**Searching crystals that contain tungsten for a given density of states near the Fermi level**

Target: density of states near the Fermi level equal to 0.21 states/eV per atom within 0.02 states/eV per atom, among 12 crystals that contain tungsten. Method TPSS, code VASP 6.6.1, one candidate per run. The structures had been relaxed with PBE+D3(BJ) beforehand.

Known beforehand for each candidate is its mean atomic mass:

| candidate | structure | mean atomic mass (u) |
|---|---|---|
| WMoP2I2 | P-6m2 | 99.26 |
| TaWTeSe3 | P3m1 | 121.55 |
| VWSe2S2 | P-6m2 | 76.14 |
| WPBr | P-6m2 | 98.24 |
| ReWTe2S2 | P-6m2 | 114.89 |
| NbWSeS3 | P3m1 | 75.32 |
| WPI | P-6m2 | 113.90 |
| VWSeS3 | P3m1 | 68.32 |
| TaWSeS3 | P3m1 | 89.99 |
| ReWSe2S2 | P3m1 | 98.69 |
| ReWSeS3 | P3m1 | 90.87 |
| TaWS4 | P-6m2 | 82.17 |

Previous results for crystals that contain tungsten say that a higher mean atomic mass mostly means a higher density of states near the Fermi level, at least within this group. The search relies on that. The calculated density of states near the Fermi level of ReWSe2S2, the first candidate, is 0.48 states/eV per atom. Above target, so the next candidate has a lower mean atomic mass: NbWSeS3 at 75.32 u. It gives 0.45 states/eV per atom. The result is too high. VWSeS3, whose mean atomic mass is 68.32 u and so lower, gives 0.21 states/eV per atom. This crystal meets the target within the tolerance. Total: three runs.